**A search of point defects in crystals that contain silicon for a given substitution energy**

Calculations with PBEsol in GPAW 26.7.0 are used to search 12 point defects in crystals that contain silicon for one with a substitution energy of 1.58 eV, within 0.05 eV. Only one candidate is calculated at a time.

For each candidate, the change in volume per atom has been calculated previously. These values are collected in the table.

| candidate | crystal structure | defect | change in volume (%) |
|---|---|---|---|
| Si5Ge2Sn | P3m1 | Al-doped, cell of 32 atoms | 0.426 |
| Ti4AlSi3 | I4/mmm | As-doped, cell of 32 atoms | 0.628 |
| Si7Ge | P2_1/m | Sb-doped, cell of 32 atoms | 1.392 |
| Si3Ge2 | R-3m | In-doped, cell of 30 atoms | 1.327 |
| HfNi2Si2 | I4/mmm | Au-doped, cell of 25 atoms | 2.591 |
| SiC | P6_3mc | Ga-doped, cell of 32 atoms | 1.371 |
| SiSnC | P3m1 | In-doped, cell of 24 atoms | -0.221 |
| Si6GeC | Pm | Sb-doped, cell of 32 atoms | 1.584 |
| Si5Ge7 | R3 | Al-doped, cell of 24 atoms | 0.942 |
| SiGe3C | R3m | Al-doped, cell of 40 atoms | 0.076 |
| ZrTi3Si8 | Cm | Nb-doped, cell of 24 atoms | 0.528 |
| Si4GeC | P3m1 | P-doped, cell of 24 atoms | -0.665 |

Earlier results for point defects in crystals that contain silicon show a tendency for a larger change in volume per atom to go with a higher substitution energy, and this tendency guides the search. Al-doped Si5Ge7 is calculated first. The result is 0.49 eV. Since the result falls short of the target, the next candidate should have a larger change in volume per atom. Au-doped HfNi2Si2 is chosen (2.591 %), and 1.61 eV is obtained. This result is within the tolerance of the target, so the search among the crystals is complete.